We want the biaxial strain in the (10-10) plane that brings the volume per atom of AlGaO3 (R32) to 8.798 Å³, with a tolerance of 0.020 Å³. To find it, we run calculations with r2SCAN in the unnamed code at several settings. For this exercise, a calculation can be done at -3.6, -2.4, -1.2 and 0 %, but not in between or beyond these values.

Our first try is at 0 %, and it comes out at 9.067 Å³. The current value is too high, and stretching a crystal usually gives it more volume. Both together point to -1.2 % as the next setting. Running it gives 8.927 Å³. A straight line through the last two runs reaches the target at about -2.3 %. The nearest available setting is -2.4 %, and it gives 8.794 Å³. This meets the target of 8.798 Å³ within the tolerance, which took three runs in all.